### Searching crystals of space group P4/mmm for a target density

The aim is to find, among 15 crystals of space group P4/mmm, one whose density comes to 6.69 g/cm³, within 0.10 g/cm³. I ran LAK in VASP for one candidate at a time. The table below gives the known mean atomic mass of every candidate.

| candidate | mean atomic mass (u) |
|---|---|
| Ba2LaTaO6 | 69.1 |
| Al5Mo3 | 52.8 |
| TiAl | 37.4 |
| Sr2NbAlO6 | 39.1 |
| Ba2ScTaO6 | 59.7 |
| Ba2SrPbO | 117.1 |
| ZrHfGe2 | 103.7 |
| AlNi5As | 56.5 |
| CoPdSi4 | 46.3 |
| TiAl2Ni | 40.1 |
| BaMg2Pb | 98.3 |
| NbAl2Ni4Mo | 59.7 |
| MgZnO2 | 30.4 |
| ScAlN2 | 25.0 |
| BaSrTi2O6 | 41.7 |

In my earlier results for crystals of space group P4/mmm, those with a higher mean atomic mass mostly also have a higher density. I used this to guide the choice, but only within crystals of space group P4/mmm.

1. The first candidate was CoPdSi4. Its density came out as 5.37 g/cm³.
2. Since the result was too low, the next candidate needed a higher mean atomic mass. I chose Ba2LaTaO6, with 69.1 u, and got 6.69 g/cm³.

That matches the target of 6.69 g/cm³ within the tolerance, which makes this crystal the one sought. The search took two runs.